The question is at which share of W replaced by Mo the formation energy of WO3 (P6/mmm) reaches -1.9089 eV/atom, within 0.0100 eV/atom. I answered it with calculations using PBEsol in the unnamed code. The available runs are at 0, 33.3, 66.7 and 100 %, and computing at any other setting was not possible.

I began at 0 % and got -2.1779 eV/atom. With the first run at the end of the range already too low, the search could only move one way. Running 33.3 % gave -2.0850 eV/atom. A straight line through the last two runs reaches the target at about 96 %. The nearest available setting is 100 %, which gives -1.9023 eV/atom. Close enough: the result is within tolerance, and three runs were needed in total.